### Screening crystals that contain silicon for a prescribed band gap

The question to be answered is which of 14 crystals that contain silicon has a band gap of 4.09 eV, within 0.20 eV. The band gap is calculated for one candidate at a time with HSE06@PBE in GPAW. Before the values were computed, the structures were relaxed with PBEsol. For all candidates, the mean atomic mass is known in advance. The values are as follows.

<table>
<tr><th>candidate</th><th>structure</th><th>mean atomic mass (u)</th></tr>
<tr><td>Si7Sn</td><td>P-4m2</td><td>39.41</td></tr>
<tr><td>SiGe3O8</td><td>C2/m</td><td>31.16</td></tr>
<tr><td>SiSe2</td><td>P4_12_12</td><td>62.01</td></tr>
<tr><td>ZrSi5N8</td><td>Pm</td><td>24.55</td></tr>
<tr><td>HfSi2C3</td><td>P3m1</td><td>45.12</td></tr>
<tr><td>MgSiO3</td><td>R3c</td><td>20.08</td></tr>
<tr><td>Zr2SiPbO8</td><td>I-4m2</td><td>45.48</td></tr>
<tr><td>Zr2HfSi3O12</td><td>P2</td><td>35.40</td></tr>
<tr><td>SiGe</td><td>Ama2</td><td>50.36</td></tr>
<tr><td>Hf2SiGe3N8</td><td>R-3m</td><td>51.07</td></tr>
<tr><td>SiGe5</td><td>P-3m1</td><td>65.21</td></tr>
<tr><td>ZrHf2Si2GeN8</td><td>C2</td><td>49.22</td></tr>
<tr><td>HfPtSi</td><td>half-Heusler</td><td>133.89</td></tr>
<tr><td>Si2GeSnO8</td><td>P-1</td><td>31.29</td></tr>
</table>

Earlier results for crystals that contain silicon show that those with a higher mean atomic mass mostly have a smaller band gap. This is used to guide the choice of the next candidate.

Si7Sn is calculated first. The result is 0.81 eV. A value below the target calls for a crystal with a lower mean atomic mass. The choice falls on MgSiO3 (20.08 u), which yields 7.45 eV. Drawing a straight line through the two most recent results places the target near a mean atomic mass of 29.86 u. The candidate closest to this is SiGe3O8 (31.16 u), which yields 4.15 eV. The search is concluded here, as this crystal gives the required value.